Screening crystals of space group P4/nmm for a target elastic constant C12

Aim: among 13 crystals of space group P4/nmm, find one with an elastic constant C12 of 32 GPa, within 8 GPa. Candidates are calculated one by one with LDA in SIESTA 5.4.2.

Known mean nearest-neighbour distance per candidate, taken from previous calculations:

```
candidate	mean nearest-neighbour distance (Å)
NaAgSe	2.761
CsLiSe	2.911
RbLiSe	2.856
KLiSe	2.805
WO3	1.830
PbO	2.324
KNaSe	3.021
TaPd	2.663
NaCuS	2.525
SnO	2.231
ZrAg	2.853
NaLiSe	2.690
NaCuSe	2.635
```

Among crystals of space group P4/nmm, those with a larger mean nearest-neighbour distance have mostly had a lower elastic constant C12 in earlier results. The choice follows this trend. Starting with RbLiSe, the elastic constant C12 comes out as 12 GPa. Being below the target, this result points to a crystal with a smaller mean nearest-neighbour distance. NaAgSe, whose mean nearest-neighbour distance is 2.761 Å, gives 32 GPa. The target was 32 GPa, and this crystal meets it. Search stopped after two runs.